Among 10 crystals that contain palladium, we look for a formation energy of −2.23 eV/atom, allowing a tolerance of 0.07 eV/atom. The formation energy is computed with PBE+U in VASP, one candidate at a time.

Each candidate's mean atomic mass is available beforehand and is shown below.

| candidate | structure | mean atomic mass (u) |
|---|---|---|
| MnIn2Pd3O8 | P-1 | 52.27 |
| LiCoPdF6 | P4_2nm | 31.81 |
| Eu2Ga10Pd | I4/mmm | 85.20 |
| CoAg2PdF7 | Imma | 46.73 |
| Eu9PdW4 | P6_3/mmc | 157.82 |
| MnPdP2O7 | C2/c | 30.48 |
| LaEu2Zn4Pd4 | Immm | 102.73 |
| Eu6Al16Pd7 | Fm-3m | 72.01 |
| Gd5CdPd2 | I4/mcm | 138.94 |
| EuPd2Sn2 | P4/nmm | 120.44 |

Earlier results for crystals that contain palladium show that those with a higher mean atomic mass mostly have a higher formation energy. This tendency guides the choice among the candidates.

The first candidate is LaEu2Zn4Pd4, with a formation energy of −0.61 eV/atom. Since the result is too high, the next candidate should have a lower mean atomic mass. We choose MnPdP2O7, with 30.48 u, and obtain −2.26 eV/atom. The search thus ends with this crystal, which meets the target within the tolerance.